**Screening crystals of space group P4/mmm by maximum instantaneous d-shell moment**

The aim is to find, among 13 crystals of space group P4/mmm, a crystal whose maximum instantaneous d-shell moment is 2.9 μB within 0.1 μB. We use PBEsol+DMFT in w2dynamics 1.1.5 on the bands of Quantum ESPRESSO 7.5 and calculate one candidate at a time. The structures used here come from an earlier relaxation with PBEsol. The DMFT results are for the paramagnetic state at 600 K. From earlier calculations, the candidates have the following maximum lasting d-shell moments.

| candidate | max. lasting moment of a d shell (μB) |
|---|---|
| FeCoPtMo | 2.283 |
| SrCrO2 | 3.771 |
| SrNiO2 | 1.772 |
| FeSi2 | 0.160 |
| Al5Co4Pt | 0.150 |
| MnNi6Sn | 3.369 |
| Fe6NiGe | 2.087 |
| Fe2Ni2Pt5Si | 2.598 |
| FeNi2Pd | 2.716 |
| Mn3GaCo4 | 3.295 |
| ZnCuO2 | 0.923 |
| Mn2AlCo4Ge | 3.323 |
| Co2NiAg | 1.470 |

In earlier results for crystals of space group P4/mmm, a larger maximum lasting d-shell moment usually came with a larger maximum instantaneous d-shell moment. The search makes use of this. Our first choice is Mn2AlCo4Ge, with a result of 3.5 μB. Since the value is too high, we move to Fe2Ni2Pt5Si, which has a smaller maximum lasting d-shell moment (2.598 μB). The result is 2.8 μB. This crystal meets the target of 2.9 μB, so the search stops after two runs.